This search covers 9 films with (010) faces that contain nitrogen. The goal is a minimum direct gap of 2.570 eV within 0.060 eV, and candidates are calculated one after another using PBEsol in Quantum ESPRESSO 7.5. Previous calculations provide the mean nearest-neighbour distance for every candidate:

```
candidate      crystal structure    film  mean nearest-neighbour distance (Å)
AlGaPN(010)                   Cm   7.0 Å                                1.983
Zn2NCl(010)               Pna2_1   7.3 Å                                1.954
GaAlN2(010)               Pmc2_1   5.4 Å                                1.834
Ti2N2O(010)                   Cc  10.2 Å                                1.872
ScInN2(010)                 Pmmn   6.9 Å                                2.234
GaAl3N4(010)                  Cm   6.3 Å                                1.832
Sc3InN4(010)                C2/m   6.4 Å                                2.076
AlGaInN3(010)                 Cm   8.1 Å                                1.904
GaPN2O(010)                   Cm  13.2 Å                                1.642
```

For films with (010) faces that contain nitrogen, previous results indicate that the minimum direct gap mostly falls as the mean nearest-neighbour distance rises: a larger mean nearest-neighbour distance tends to mean a smaller minimum direct gap. The choice of candidate follows this trend.

Starting with AlGaPN(010), we obtain 0.968 eV. That is below the target, so the next candidate should have a smaller mean nearest-neighbour distance: GaPN2O(010), whose mean nearest-neighbour distance is 1.642 Å. It gives 3.087 eV. That is above the target, so the next candidate should have a larger mean nearest-neighbour distance: GaAl3N4(010), whose mean nearest-neighbour distance is 1.832 Å. It gives 2.538 eV. GaAl3N4(010) meets the target with 2.538 eV.